**Mean nearest-neighbour distance of CoNiSi4 (R-3m) as a function of strain along [0001] under uniaxial stress**

The task is to determine the strain along [0001] under uniaxial stress that brings the mean nearest-neighbour distance of CoNiSi4 (R-3m) to 2.301 Å, allowing a deviation of 0.001 Å. Each run is a PBE calculation in the unnamed code. Consider only -2.4, -1.6, -0.8 and 0 %, since runs at any other setting are not possible here.

A first calculation at −2.4 % gives 2.282 Å. With the value too low, the next setting is chosen on the side indicated by the fact that stretching a crystal usually moves its atoms apart. This is −1.6 %, and the result is 2.291 Å.

From the last two runs, a linear estimate gives −0.71 %. The run at the nearest setting, −0.8 %, yields 2.296 Å. The line through the two most recent results meets the target at roughly 0.00 %. Rounded to an available setting, this is 0 %, giving 2.301 Å. This lies within the tolerance, and the search ends.